Finding the biaxial strain in the (0001) plane at which the density of WMo3Te6Se2 (P3m1) is 7.93 g/cm³, within 0.03 g/cm³, took several rVV10 calculations in the unnamed plane-wave code, which I describe below. The settings open to us are -2.4, -1.2, 0, +1.2 and +2.4 %, and no other values can be run.

At 0 %, the first calculation came out at 7.66 g/cm³. Since the value was too low and stretching a crystal usually lowers its density, the sensible next step was -2.4 %. It gave 7.93 g/cm³. Since this lies within the tolerance, the search was complete after two runs.